## Finding the pressure that gives AlPb2BiO6 (Fm-3m) the wanted volume per atom

The aim here is to find the pressure at which the volume per atom of AlPb2BiO6 (Fm-3m) reaches 12.250 Å³, within 0.040 Å³. The calculations use r2SCAN in VASP 6.6.1. Calculations were possible only at 0, 4, 8 and 12 GPa.

Our first run is at 0 GPa, and it comes out at 12.796 Å³.
The value so far is too high. Since pressure lowers the volume per atom, the next setting should lie on the side that corrects this, so we try 4 GPa, which gives 12.495 Å³.
Going by a straight line through the last two runs, the target lies at about 7.3 GPa. So the next run is at 8 GPa, the nearest possible setting, which gives 12.230 Å³.
That is close enough to the target of 12.250 Å³, and the search stops after three runs.